Which biaxial strain in the (001) plane gives TiTaAl6 (C2/m) a volume per atom of 15.377 Å³ within 0.040 Å³? Calculations with PBEsol in VASP answer this. Runs are restricted to -2, -1, 0, +1 and +2 %, with no intermediate settings possible.

A first calculation at 0 % returns 15.580 Å³.

The search moves to -1 %, because the value is too high and stretching a crystal usually gives it more volume. The result there is 15.363 Å³. With the result this close to 15.377 Å³, within the tolerance, no further runs are needed. The search took two runs.